To determine the biaxial strain in the (001) plane that gives AlAs (zinc blende) an electronic permittivity of 9.485 (within 0.006), I performed calculations with PBE in Quantum ESPRESSO 7.5. Calculations are available only at the following settings: -3, -2, -1 and 0 %.

The run at 0 %, with which I began, gives 9.588. I began at one end of the range of settings, and the result there was too high. All remaining candidates lie on the opposite side, so the second run uses -2 %. It gives 9.487. That is close enough to 9.485, and the search is complete.